## Searching over biaxial strain in the (001) plane for a target mean nearest-neighbour distance in ScAlN2 (P-4m2)

Here we search for one setting. What biaxial strain in the (001) plane brings the mean nearest-neighbour distance of ScAlN2 (P-4m2) to 1.9548 Å? We accept any result within 0.0008 Å. The runs use CP2K 2026.2 with LDA. The available settings are -1, 0, +1 and +2 %. No values in between can be computed here.

We begin with a run at 0 %. It returns 1.9495 Å. We are too low at the moment. Recall that stretching a crystal usually moves its atoms apart. This points us to +2 %, which gives 1.9593 Å. Draw a straight line through the last two runs. It reaches the target at about +1.1 %. The nearest available setting is +1 %. It gives 1.9547 Å. That is within the tolerance, so the search ends.